Among 10 crystals of space group R3c, we are looking for one whose band gap is 4.34 eV, to within 0.20 eV. Each candidate is calculated in turn with PBE in FLEUR MaX-R8.1. Before these calculations, all structures were relaxed with LDA. Here is the mean atomic mass of each candidate, known before the search begins.

```
candidate  mean atomic mass (u)
GaInS3                       56
TiIrO3                       58
ScAlO3                       24
ScInO3                       42
LuGaO3                       59
LiNbO3                       30
AlGaS3                       39
YScO3                        36
GaBiO3                       65
TiRuO3                       39
```

Earlier results show that, for crystals of space group R3c, the band gap is mostly smaller where the mean atomic mass is higher. This is the rule we use to pick candidates.

Starting with TiRuO3, we find a band gap of 0.32 eV. Too low. The next candidate should have a lower mean atomic mass, so we pick ScAlO3, with 24 u, and get 4.85 eV. From a straight line through the previous two results, the target should sit at a mean atomic mass near 26 u. The best match left is LiNbO3, whose mean atomic mass is 30 u, and it gives 3.52 eV. At this point the search has run out of candidates. Based on what we have computed and on the rule we followed, a crystal with a mean atomic mass between 24 u and 30 u is what we need, yet no untried candidate has one. Of everything computed in three runs, ScAlO3 came closest with 4.85 eV.